Among 8 films with (11-20) faces, one with a surface energy of 0.549 J/m² is wanted. Results within 0.040 J/m² count as a match. The surface energy comes from PBEsol calculations in VASP 6.6.1, done for one candidate after another. Earlier calculations provide the mean nearest-neighbour distance of all candidates. These values are listed below.

```
candidate	crystal structure	film	mean nearest-neighbour distance (Å)
AlInAs2(11-20)	P3m1	16.6 Å	2.4949
MgO(11-20)	wurtzite	13.2 Å	1.9480
LaAlO3(11-20)	R-3c	10.7 Å	1.9683
AlGa4Sb5(11-20)	R3m	8.7 Å	2.6439
MnPdTe2(11-20)	P-3m1	6.2 Å	2.6419
GaSiO3(11-20)	P-31m	7.0 Å	1.7544
MgS(11-20)	wurtzite	10.1 Å	2.3986
CoW(11-20)	WC type	6.7 Å	2.4682
```

The choice of candidate follows earlier results. For films with (11-20) faces, the surface energy mostly falls as the mean nearest-neighbour distance rises. I started with MgS(11-20). The calculation gives 0.608 J/m². This result is too high. So the next candidate should have a larger mean nearest-neighbour distance. I chose CoW(11-20), with a mean nearest-neighbour distance of 2.4682 Å. It gives 3.123 J/m². The result for CoW(11-20) moved away from the target, against the rule of thumb. So the mean nearest-neighbour distance is not all that counts. The search continues. Since the value is too high, the search moves to a larger mean nearest-neighbour distance. The next candidate is AlGa4Sb5(11-20), with 2.6439 Å. It gives 0.566 J/m². The target of 0.549 J/m² is met within the tolerance. The search over crystals took three runs.